A prescribed lattice parameter a for GaAl3N4 (P-4m2) and the pressure required to reach it

The pressure at which the lattice parameter a of GaAl3N4 (P-4m2) attains 3.0711 Å, to within 0.0040 Å, is to be determined. For this purpose, calculations are carried out with r2SCAN using VASP 6.6.1. The settings open to calculation are restricted to 0, 5, 10, 15 and 20 GPa.

At 0 GPa, the first run yields 3.1154 Å.

The value obtained so far is too high. Since pressure usually shortens the lattice parameters, the next run is made at 5 GPa, which gives 3.0920 Å.

If the last two runs are joined by a straight line, the target is reached at about 9.5 GPa. The nearest setting that can be used is 10 GPa, where the value is 3.0707 Å.

With this result the target of 3.0711 Å is reached within the tolerance, and the search is ended.

The complete set of runs discussed above is given in the table that follows, arranged in the order of execution.

| pressure (GPa) | a (Å) |
|---|---|
| 0 | 3.1154 |
| 5 | 3.0920 |
| 10 | 3.0707 |